### The effective hole mass of crystals of space group R3m that contain sulfur and the search for a match

This search runs through 11 crystals of space group R3m that contain sulfur, one calculation at a time, until one has an effective hole mass of 0.515 mₑ, within 0.010 mₑ. All calculations use LDA in CP2K.

For each of the candidates, the minimum direct gap is known from previous calculations:

```
candidate	minimum direct gap (eV)
MgZn4CdS6	1.5
MgHgS2	0.6
Mg5Te4S	1.6
GaInS2	0.8
MgCd3HgS5	0.5
Zn2SeS	1.4
YBiSe2S	1.1
Mg3Cd2Se2S3	1.6
Zn3CdHgS5	0.6
Bi2Te2S	0.4
Zn2Cd5S7	1.0
```

Previous results for crystals of space group R3m that contain sulfur point to a pattern. Those with a larger minimum direct gap tend to have a larger effective hole mass, and this pattern steers the search.

First in line is Zn3CdHgS5, with a result of 0.348 mₑ.

Too low, so we move to a larger minimum direct gap. The choice is YBiSe2S, whose minimum direct gap is 1.1 eV, and its result is 0.510 mₑ.

The value now falls within the accepted range around the target, so this is the crystal the search was after.